The strain normal to the plane of Si2GeSn3 (P3m1) depends on the biaxial strain in the (10-10) plane. Target: 0.9 %, tolerance 0.1 %. Each run is a SevenNet-l3i5 calculation in SevenNet. We can run at -1, -0.5, +0.5 and +1 % and at no other setting.

Start at −0.5 %. Result: 0.4 %.

It is known that a crystal that is stretched in a plane usually gets thinner across it. The value is too low, so −1 % is the next setting. It gives 0.9 %.

The result is close enough to 0.9 %. The search ends here, after two runs.